Matching a required maximum zone-centre phonon frequency without LO shift within crystals that contain aluminium

Which of 9 crystals that contain aluminium has a maximum zone-centre phonon frequency without LO shift of 274.05 cm⁻¹ within 20.00 cm⁻¹? Candidates are calculated one at a time with CHGNet 0.3.0+D3(BJ) in the chgnet package.

Mean nearest-neighbour distance for each candidate, from earlier calculations:

```
candidate,structure,mean nearest-neighbour distance (Å)
Sc2AlN3,P-3m1,2.146
InAlN2,P3m1,1.959
GaAlSb2,R3m,2.640
Al2GaN3,P3m1,1.897
LiAlO2,R-3m,1.963
ScAl2N3,P3m1,1.919
Sc3Al3WO12,R3,1.921
AlInAs2,R3m,2.493
Sc2AlN3,Immm,2.107
```

Within crystals that contain aluminium, earlier results link a larger mean nearest-neighbour distance to a lower maximum zone-centre phonon frequency without LO shift in most cases. The selection relies on this.

Sc3Al3WO12 is calculated first. Its maximum zone-centre phonon frequency without LO shift is 868.74 cm⁻¹. Since the value exceeds the target, GaAlSb2 is chosen next for its larger mean nearest-neighbour distance of 2.640 Å. Result: 280.45 cm⁻¹. This crystal satisfies the requirement, so no further candidates are checked. Total: two runs.